**The lattice parameter c of Ga3InSb2AsP (Cm) as a function of the share of Ga replaced by Al**

To find the share of Ga replaced by Al for which the lattice parameter c of Ga3InSb2AsP (Cm) equals 7.2683 Å within 0.0008 Å, we run a series of PBEsol calculations in the unnamed plane-wave code. The calculations are limited to a fixed set of settings, namely 0, 33.3, 66.7 and 100 %.

At 0 %, the starting point, the result is 7.2639 Å. With the first run already at an end of the range and its value too low, there was just one direction left to go. Moving that way to 66.7 % gave 7.2704 Å. A linear estimate from the last two results puts the target near 45 %. We therefore run at 33.3 %, the closest available setting, and obtain 7.2681 Å. Since this lies within the tolerance, no further runs are needed.